Finding a match for a specified volume per atom among crystals of space group Pm-3m

The goal was to identify which of 8 crystals of space group Pm-3m has a volume per atom of 11.94 Å³ to within 0.80 Å³. For this purpose, the volume per atom was calculated with PBE in VASP, one candidate after another. Each candidate's mean atomic mass was known beforehand and is given in the table below.

```
candidate,mean atomic mass (u)
Ta3H8,50.1
BaTl3B,152.3
Sr2Tl3,157.7
In3WTe,131.2
CsBe3Ag,53.6
Na4Ru,38.6
CsGe3Cl,77.2
Be3Te2,56.4
```

Earlier results for crystals of space group Pm-3m show that those with a higher mean atomic mass mostly also have a larger volume per atom, and this trend guided the choice among the candidates. The search started with Ta3H8, whose volume per atom comes out as 7.68 Å³. This is below the target, so we turned to a crystal with a higher mean atomic mass, namely CsGe3Cl (77.2 u), which gives 31.21 Å³. As the value lies above the target, the search continued with CsBe3Ag, which has a lower mean atomic mass of 53.6 u and gives 20.83 Å³. The search does not yield a crystal with the desired properties. On the basis of the results already in hand and the rule that directed the choice of candidates, such a crystal would have a mean atomic mass from 50.1 u to 53.6 u, but none of the untried candidates lies in this range. The nearest approach to it came from Ta3H8, with 7.68 Å³.